This study identifies, by calculation, the biaxial strain in the (0001) plane required for the mean nearest-neighbour distance of InN (wurtzite) to equal 2.165 Å within 0.001 Å. All runs use PBEsol as implemented in VASP 6.6.1. No settings other than -0.75, 0, +0.75 and +1.5 % were included in the calculations.

The search begins at −0.75 %, where the value is 2.150 Å. The result to date is too low. It is established that stretching a crystal usually moves its atoms apart, so the search continues with 0 %, for which a value of 2.157 Å is obtained. A straight line through the last two runs reaches the target at approximately +0.86 %. The nearest available setting, +0.75 %, gives 2.165 Å. Agreement with 2.165 Å is thus achieved within the tolerance, concluding the search after three runs.